For Sc2AlGaO6 (R3), the biaxial strain in the (0001) plane is sought at which its minimum direct gap comes to 6.724 eV, within 0.040 eV, by means of HSE06 calculations performed with VASP 6.6.1. Before these calculations were carried out, the crystal structures had been relaxed with a different method, PBEsol. Calculations are available only at -1.2, 0, +1.2 and +2.4 %, so the answer can be given only in terms of these settings.

The first setting tried is +2.4 %, which gives 5.985 eV. The opening run used a setting at the limit of the range, and its value turned out to be too low. This left only one side of the range open, so the search moved on to 0 %, where the value was 6.606 eV. This is closer to the target but still short of it, and the search therefore continues in the same direction at -1.2 %, which yields 6.827 eV. At this point the search stops without success. The results for -1.2 % and 0 % enclose the target of 6.724 eV, yet these neighbouring settings both miss the tolerance. Of the two, -1.2 % comes closest with 6.827 eV, and a linear estimate between them puts the target at approximately -0.6 %.